Adjustment of share of Hf replaced by Zr to reach a specified lattice parameter c for HfWN2 (P-6)

A target lattice parameter c of 5.862 Å for HfWN2 (P-6), within 0.002 Å, is approached by varying the share of Hf replaced by Zr, with each run computed using PBE in CP2K 2026.2. No settings other than 0, 33.3, 66.7 and 100 % were available for the calculations.

The first run, at 66.7 %, gives 5.848 Å. Since the value is too low and its dependence on the setting is not yet known, a run at 0 % is added, giving 5.829 Å. As the value moved away from the target, the search is turned around, and the next run at 100 % yields 5.862 Å. With this value, the target of 5.862 Å is reached within the tolerance after three runs, and the search was stopped.